Finding the biaxial strain in the (010) plane that brings CoAuAs2S2 (P2_1) to a chosen volume per atom

This search asks which biaxial strain in the (010) plane gives CoAuAs2S2 (P2_1) a volume per atom of 16.737 Å³, to within 0.060 Å³. Each step is a PBE calculation in VASP. Each candidate setting must come from this list: -3, -1.5, 0, +1.5 and +3 %.

Starting at 0 %, we get 17.273 Å³. So far the result is too high, and physics points the way: stretching a crystal usually gives it more volume. The search therefore tries −1.5 % and obtains 16.980 Å³. A straight line through the last two runs reaches the target at about −2.7 %. The nearest available setting is −3 %, and it gives 16.719 Å³. The value falls inside the tolerance around the target, which ends the search after three runs.

The table that follows brings the runs together in the order in which we performed them.

| strain (%) | volume per atom (Å³) |
|---|---|
| 0 | 17.273 |
| −1.5 | 16.980 |
| −3 | 16.719 |